For MgZnO2 (P-4m2), we vary the biaxial strain in the (001) plane and calculate the minimum optical phonon frequency with rigid-ion Morse in LAMMPS until it meets 201 cm⁻¹, within 1 cm⁻¹. For this question, the workflow performs runs at -0.5, 0, +0.5 and +1 % and at no intermediate setting.

A first run at −0.5 % returns 195 cm⁻¹. The first run uses a setting at the end of the available range and gives a value that is too low. Only settings on one side remain, so the next run uses 0 %, which gives 198 cm⁻¹. The last two runs, joined by a straight line, point to roughly +0.50 %. At +0.5 %, the nearest available setting, the result is 202 cm⁻¹. This value falls within the tolerance, and the search concludes.